Question: at what strain along [001] under uniaxial stress does the volume per atom of ZnIn2O4 (spinel) reach 12.589 Å³, within 0.008 Å³? I answered this with PET-MAD-S 1.6 calculations in UPET. There are no runs outside -2.4, -1.2, 0, +1.2 and +2.4 %, so intermediate settings cannot be checked.

I began at 0 % and got 12.673 Å³. The last value is too high, and stretching a crystal usually gives it more volume. The next setting is therefore -1.2 %, with a result of 12.630 Å³. Fitting a line through the last two results puts the target near -2.3 %. I ran the nearest setting, -2.4 %: 12.589 Å³. This meets the target within the tolerance. Total: three runs.